Problem: which of 9 crystals that contain oxygen has a density of 2.62 g/cm³, within 0.10 g/cm³? I calculate the density with rigid-ion Morse in LAMMPS 22 Jul 2025, one candidate at a time. For every candidate the mean atomic mass is known beforehand:

| candidate | mean atomic mass (u) |
|---|---|
| Zr2GeSnO8 (Immm) | 41.81 |
| Al2Si2O7 (C2/c) | 20.19 |
| ZrTi3O8 (Pm) | 30.23 |
| MgZnO2 (Cm) | 30.42 |
| Li2ZrNiO4 (C2/m) | 28.47 |
| ZnGe2O5 (Cmcm) | 36.33 |
| Ba3SrZr4O12 (Im-3m) | 52.82 |
| SiO2 (P3_221) | 20.03 |
| Ti2GeO6 (C222) | 29.37 |

Among crystals that contain oxygen, a higher mean atomic mass has mostly gone with a higher density in earlier results, and this guides my choice.

I begin with Zr2GeSnO8 and get a density of 5.92 g/cm³.

The result is above the target. Next I try Al2Si2O7, whose mean atomic mass is lower (20.19 u), and obtain 3.26 g/cm³.

Too high. I move to a lower mean atomic mass and choose SiO2 (20.03 u), which gives 2.62 g/cm³.

That matches the target of 2.62 g/cm³ within the tolerance, so I stop here.